Using MACE 0.3.16 with MACE-MPA-0, we looked for the biaxial strain in the (0001) plane at which InGaZnO4 (R3m) attains an in-plane stress of 2.049 GPa, accepting results within 0.500 GPa. Runs are available at -2, -1, +1 and +2 % and at no other settings.

Our first calculation was done at -1 %. It yields -2.513 GPa. The value so far is too low. Since more stretching needs more tensile stress, the next run moved to +1 %, which gave 2.306 GPa. That result lies within the tolerance, and no further runs were needed. The search took two runs in total. An interpolation between the runs places a value of exactly 2.049 GPa at roughly +0.89 %.